### Tuning the density of Bi2Pt (Pa-3) by pressure

The question addressed is which pressure gives Bi2Pt (Pa-3) a density of 14.56 g/cm³ to within 0.07 g/cm³. The answer comes from a series of PBEsol calculations in the unnamed plane-wave code. The available settings are -2, -1, 0, 0.3, 0.7, 1.5, 3, 5, 7.5 and 10 GPa, and runs at any other setting are not possible.

A first calculation at 0 GPa yields 13.41 g/cm³. The value obtained so far is too low. Because pressure raises the density, the search moves to 0.3 GPa, which gives 13.45 g/cm³. From the last two points, a linear estimate places the target at roughly 8.63 GPa. The run at 7.5 GPa, the closest setting on offer, returns 14.33 g/cm³. Drawing a straight line through the two most recent results puts the target near 9.38 GPa, so the next run uses the closest available setting, 10 GPa, and obtains 14.59 g/cm³. With this, the target of 14.56 g/cm³ is met within the tolerance, and no further runs are needed.